Search over share of O replaced by N for a given gap between filled and empty levels of Ta2O5 (Cmmm)

For Ta2O5 (Cmmm), the share of O replaced by N is varied until the gap between filled and empty levels is within 0.10 eV of 2.12 eV. The runs use LDA in Quantum ESPRESSO. The available settings are limited to 0, 5, 10 and 20 %.

The first run, at 10 %, gives 0.68 eV. The value is too low. A single run gives no direction, so a second run follows at 0 %, giving 2.17 eV. This run is within the tolerance. No further settings are tried.